# Mean nearest-neighbour distance of Si (Ia-3) as a function of share of Si replaced by C

Which share of Si replaced by C gives Si (Ia-3) a mean nearest-neighbour distance of 2.3058 Å, within 0.0400 Å? This is found by calculation, with LDA in CP2K. The available settings are 0, 12.5, 50, 75 and 100 %, and no others.

The search begins at 75 %, which gives 1.6389 Å. This falls short, but a single run gives no direction. A second run, at 12.5 %, gives 2.0642 Å. Right direction, too short a step. At 0 %, further on, the value is 2.3164 Å. This lies close enough to the target of 2.3058 Å, and the search stops after three runs. Interpolated between runs, the value would be exactly 2.3058 Å at about 0.5 %.